### Selecting from crystals of four elements by minimum direct gap

The question is which of 14 crystals of four elements reaches a minimum direct gap of 0.840 eV, with a tolerance of 0.070 eV. LDA calculations in SIESTA test one candidate at a time.

Each candidate's formation energy is known from earlier calculations and appears in the following table.

| candidate | formation energy (eV/atom) |
|---|---|
| Sr2LiAuO4 (P4/mmm) | −2.38 |
| Sc3AlB2N6 (Cm) | −1.60 |
| GaInAsP (R3m) | −0.23 |
| CdGe2SnN4 (Cm) | −0.15 |
| HfSn3Se6S2 (P3m1) | −0.68 |
| ZnCdHgS3 (P3m1) | −0.69 |
| BeCd2HgTe4 (Pmm2) | −0.19 |
| Mg3TeSeS (Imm2) | −1.18 |
| BaCdW2O8 (I-4) | −2.57 |
| In2CuAgS4 (I-4) | −0.59 |
| MgZn2CdSe4 (P3m1) | −0.71 |
| Cs2Zn3TeN2 (P6/mmm) | −0.30 |
| InAgSeS (Cc) | −0.42 |
| MgCdTeS (R3m) | −0.76 |

For crystals of four elements, earlier results show that the minimum direct gap is mostly smaller when the formation energy is higher, so the next candidate is chosen with that in mind.

First up is InAgSeS, with a result of 0.164 eV. That is too low, so a crystal with a lower formation energy comes next: Mg3TeSeS, with −1.18 eV/atom. It gives 2.115 eV. By a straight line through the last two results, the target lies at a formation energy of roughly −0.68 eV/atom. Next is HfSn3Se6S2 (−0.68 eV/atom), with a result of 0.809 eV. It is therefore the crystal that was sought, and no further candidates need checking.